### The pressure at which SiC (zinc blende) attains a chosen Debye temperature

We next determine the pressure that gives SiC (zinc blende) a Debye temperature of 1150.82 K, within 0.70 K, through a series of PBEsol calculations in Quantum ESPRESSO 7.5. Runs are available at 0, 2, 4 and 8 GPa and at no other settings.

A first run at 0 GPa returns 1146.73 K.
Because the first run was already at a limit of the range and came out too low, the remaining choices all fall on one side. 4 GPa was next in line and produced 1154.74 K.
The linear estimate based on the last two runs is about 2.0 GPa. Running at 2 GPa, the nearest setting on offer, gives 1150.89 K.
The result falls within the tolerance, so this setting is the one we keep.